## The density of states near the Fermi level of elemental crystals and the search for a specified value

Calculations with HISS, performed in the unnamed plane-wave code for one candidate at a time, are used to find which of 8 elemental crystals has a density of states near the Fermi level of 0.55 states/eV per atom to within 0.02 states/eV per atom.

For each candidate, the volume per atom is available from earlier calculations. The values are as follows.

<table>
<tr><th>candidate</th><th>structure</th><th>volume per atom (Å³)</th></tr>
<tr><td>Nb</td><td>bcc</td><td>17.846</td></tr>
<tr><td>Ru</td><td>hcp</td><td>13.012</td></tr>
<tr><td>Ir</td><td>I4/mmm</td><td>14.294</td></tr>
<tr><td>Rh</td><td>I4/mmm</td><td>13.694</td></tr>
<tr><td>Nb</td><td>hcp</td><td>18.374</td></tr>
<tr><td>Pt</td><td>I4/mmm</td><td>15.139</td></tr>
<tr><td>Ti</td><td>hcp</td><td>17.086</td></tr>
<tr><td>Nb</td><td>Fd-3m</td><td>18.463</td></tr>
</table>

In earlier results for elemental crystals, the crystals with a larger volume per atom mostly also have a higher density of states near the Fermi level. The search makes use of this.

1. The first candidate is Nb (hcp), with a calculated density of states near the Fermi level of 1.02 states/eV per atom.
2. The value is above the target. A smaller volume per atom is therefore sought, and Ir (14.294 Å³) is calculated next, giving 0.54 states/eV per atom.

It is thus the crystal that was sought, and the search ends here.